Target: lattice parameter a of GeSnTeS (P4/mmm) at 4.0734 Å ± 0.0080 Å. Variable: pressure. Method r2SCAN, program GPAW. Runs are available only at 0, 2, 4 and 8 GPa.

The first calculation, at 0 GPa, gives 4.2405 Å. Because pressure usually shortens the lattice parameters, a value that is too high calls for a step toward 2 GPa. Run at 2 GPa: 4.1895 Å.

From a linear fit to the last two runs, target near 6.6 GPa. Closest setting 8 GPa gives 4.0737 Å. The result is close enough to 4.0734 Å. Search ends.